Question: at which biaxial strain in the (001) plane does the mean nearest-neighbour distance of LiLu4CuAg2S8 (Cm) reach 2.3979 Å, within 0.0010 Å? The answer is obtained from PBEsol calculations in VASP 6.6.1. Calculations are available only at -2.25, -1.5, -0.75 and 0 %.

The search begins at 0 % with a result of 2.4241 Å. It is known that stretching a crystal usually moves its atoms apart. As the value so far is too high, the search continued with -0.75 %. The result was 2.4149 Å. A straight line through the last two results puts the target near -2.14 %. At -2.25 %, the nearest setting available, the value is 2.3973 Å. This satisfies the tolerance for the target value 2.3979 Å, and the search ends after three runs.